At which pressure does the density of Ir (fcc) come to 24.04 g/cm³, within 0.08 g/cm³? Calculations with r2SCAN in the unnamed code answer this. Calculations can be carried out for -2, -1, 0, 0.9, 2.1, 9, 15, 22.5 and 30 GPa only, and at no other setting.

Run 1 at 0 GPa: 22.47 g/cm³. Status: too low. Because pressure raises the density, the search moves to 0.9 GPa, which yields 22.52 g/cm³. By a linear estimate, the target lies at about 28.26 GPa. Running at the nearest available setting, 30 GPa, gives 24.03 g/cm³. This satisfies the tolerance, so no further runs are needed. Total: three runs.

The table below lists every run described above, in order of execution.

| pressure (GPa) | density (g/cm³) |
|---|---|
| 0 | 22.47 |
| 0.9 | 22.52 |
| 30 | 24.03 |